Here I try to find, out of 12 films with (010) faces, one whose ionisation energy is 6.71 eV within 0.10 eV. Each candidate is calculated separately with PBEsol in VASP 6.6.1.

Earlier calculations provide the band gap for each candidate, as follows.

```
candidate        crystal structure    film  band gap (eV)
CsRbSiI5Br(010)               Imm2   4.0 Å            1.0
Cd2Pb3Se5(010)                C2/m  12.0 Å            0.8
TaVO5(010)                  P2_1/m   5.6 Å            2.1
SrCl2(010)                    Pnnm  13.3 Å            5.0
YSc2AlInN5(010)               Imm2   4.6 Å            1.1
GaHO2(010)                    Pnma   7.4 Å            2.6
Sc2GaInN4(010)              P2_1/m   7.9 Å            0.7
ScInCu2O4(010)                C2/m   6.5 Å            0.9
In6Sb2AsP3(010)                 Cm  13.0 Å            0.6
Al4SbAs2P(010)                  Cm   8.1 Å            1.0
HfTiO4(010)                     Pc   4.7 Å            3.8
LiBeBO3(010)                   P-1   7.9 Å            4.5
```

In earlier results for films with (010) faces, the ionisation energy mostly rises with the band gap, so a larger band gap points to a higher ionisation energy. I picked candidates on that basis.

1. The first candidate is Al4SbAs2P(010), with an ionisation energy of 5.31 eV.
2. Too low, so next comes GaHO2(010) with a larger band gap of 2.6 eV, giving 6.71 eV.

This crystal meets the target of 6.71 eV, which ends the search.